### Screening crystals that contain platinum by bulk modulus

We calculate the bulk modulus of 13 crystals that contain platinum with PET-MAD-S 1.6 in UPET, one candidate at a time, until one comes within 7.0 GPa of 116.9 GPa.

Each candidate's formation energy is known from previous calculations and is listed below.

```
candidate    structure  formation energy (eV/atom)
Cs2PtCl6         Fm-3m                      −1.537
Ti4Pd3PtSi8         Pm                      −0.519
Pt4Bi7Sb            R3                      −0.298
Hf3Pt4Si            Pm                      −1.010
PtSnTe4           Imma                      −0.278
ZrPtGe           P-43m                      −0.698
PtIrMo6          P-4m2                      −0.095
PdPt4             R-3m                      −0.022
SrZrPt2Bi2         R3m                      −0.893
La3Ga2InPt3       Amm2                      −1.101
Cu2AgPt         I4/mmm                      −0.048
VPdPt             Pmmn                      −0.445
Mg3Zn4InPt4       Pmm2                      −0.633
```

In earlier results for crystals that contain platinum, the bulk modulus was mostly higher where the formation energy was higher. We use that to pick the next candidate.

1. We start with PtIrMo6, which gives 213.8 GPa.
2. The result is above the target. Next is ZrPtGe, whose formation energy is lower at −0.698 eV/atom, and it comes out at 104.8 GPa.
3. A straight line through the last two results puts the target at a formation energy of about −0.631 eV/atom. Of the candidates left, Mg3Zn4InPt4 comes nearest with −0.633 eV/atom, and it gives 115.7 GPa.

Since the value is within the tolerance, this is the crystal the search was meant to find.